Goal: find a crystal among 11 crystals of four elements with an effective electron mass of 0.26 mₑ ± 0.03 mₑ. Each candidate gets its own PBE run in CP2K 2026.2. These runs start from structures that PBEsol had already relaxed.

We already have the band gap for all candidates from earlier calculations:

| candidate | structure | band gap (eV) |
|---|---|---|
| YScInN3 | Imm2 | 1.17 |
| ScTaPb2O6 | Imm2 | 2.76 |
| TiSnPb2O6 | R3m | 2.53 |
| ZrSn2PbO6 | Fm-3m | 1.74 |
| Zr2HfSi3N8 | P1 | 2.58 |
| LaYSc2O6 | Fm-3m | 2.49 |
| LaLuAl2O6 | I-42m | 3.81 |
| KScHf2O6 | Pmm2 | 3.00 |
| Zn4SiGeO8 | I-4 | 2.40 |
| Sr3HfSn2O9 | P4/mmm | 1.84 |
| HfSi2GeO8 | I-4m2 | 1.49 |

For crystals of four elements, previous results show the effective electron mass is mostly larger where the band gap is larger. We use this to pick the next candidate.

1. Starting with Zr2HfSi3N8, the calculated effective electron mass is 1.06 mₑ.
2. Too high. Going to a smaller band gap, I picked ZrSn2PbO6 (1.74 eV), which gives 0.25 mₑ.

That matches the target of 0.26 mₑ, and the search is done after two runs.